This entry records a search for the pressure at which ZrPbSeO2 (P4/mmm) has a minimum direct gap of 1.038 eV, to within 0.009 eV. All runs use PBE in CP2K 2026.2. The accessible settings are limited to 0, 2.5, 5, 7.5 and 10 GPa, and the answer is therefore confined to these values.

The series began at 2.5 GPa, with a result of 1.064 eV. The value exceeds the target, and one run alone does not indicate the direction. A second run at 0 GPa gave 1.106 eV. A straight line through the last two runs reaches the target at about 4.0 GPa. The nearest available setting, 5 GPa, gave 1.020 eV. The target of 1.038 eV is bracketed by the results for 2.5 GPa and 5 GPa, which are neighbours among the available settings. Both miss the tolerance, so no setting is accepted. The result for 5 GPa is the closest, at 1.020 eV. By linear interpolation the target would be reached at about 4.0 GPa.